Search among crystals that contain scandium for a given effective electron mass

The aim was to find which of 10 crystals that contain scandium had an effective electron mass of 1.7 mₑ, within 0.1 mₑ. The effective electron mass was calculated with revTPSS in VASP 6.6.1, one candidate at a time. The crystal structures had been relaxed beforehand with PBE. Values of the minimum direct gap, taken from earlier calculations, were available for all candidates and are listed below.

| candidate | structure | minimum direct gap (eV) |
|---|---|---|
| Sc3TaO7 | C222_1 | 3.6 |
| Sc2SiGeO7 | Cm | 4.7 |
| Sc3InBN5 | R3m | 1.6 |
| YSc3InN5 | R3m | 1.4 |
| YScAl2O6 | P-3m1 | 4.1 |
| Mg3Sc2N4 | C2/c | 1.7 |
| ScAl2BN4 | P3m1 | 2.3 |
| ScTaSi2O8 | I-4m2 | 3.9 |
| ScAl2InO6 | R3 | 3.5 |
| Sc3GaInN5 | R3m | 1.8 |

Among crystals that contain scandium, a larger minimum direct gap had mostly gone with a larger effective electron mass in earlier results, and the candidates were chosen accordingly. Calculation began with Sc3GaInN5, whose effective electron mass came out at 0.5 mₑ. A result that low called for a larger minimum direct gap. The next candidate, ScTaSi2O8, with a minimum direct gap of 3.9 eV, gave 1.7 mₑ. The result matched the target of 1.7 mₑ within the tolerance, so this crystal was the one sought.